Target: a band gap of 3.276 eV, within 0.200 eV, among 9 crystals of space group P4_2/mnm that contain fluorine. Method: PBEsol in VASP 6.6.1, one candidate per run. The following values of formation energy come from earlier calculations on the candidates.

| candidate | formation energy (eV/atom) |
|---|---|
| MgF2 | -3.57 |
| Li2AgF6 | -1.82 |
| Li2MnF6 | -2.68 |
| Li2PtF6 | -2.15 |
| ZnF2 | -2.30 |
| Li2CrF6 | -2.73 |
| Li2MoF6 | -2.69 |
| PdF2 | -1.04 |
| Li2TiF6 | -3.27 |

For crystals of space group P4_2/mnm that contain fluorine, earlier results suggest that the formation energy and the band gap mostly move in opposite directions. Candidates with a higher formation energy are therefore expected to have a smaller band gap. We start with Li2PtF6. Its band gap comes out as 2.433 eV. Since the value is too low, the next crystal should have a lower formation energy. The choice is ZnF2, at -2.30 eV/atom, and it yields 3.354 eV. ZnF2 is the crystal sought, with a value of 3.354 eV against a target of 3.276 eV, found after two runs.